Search over pressure for a given Drude plasma energy in NbAl3 (I4/mmm)

The aim is to find the pressure at which the Drude plasma energy of NbAl3 (I4/mmm) comes to 1.73 eV, within 0.01 eV, using PBEsol calculations in the unnamed plane-wave code. Calculations can be carried out only at the following settings: 0, 5, 10 and 15 GPa.

Starting at 0 GPa, the result is 1.65 eV. Because the opening run used the extreme setting and fell short of the target, the remaining options all lie on one side of it. Next in line is 5 GPa, with a result of 1.69 eV.

Drawing a straight line through the last two results points to about 10.0 GPa. At 10 GPa, the nearest setting available, the result is 1.73 eV. The search is complete, since this value is within the tolerance.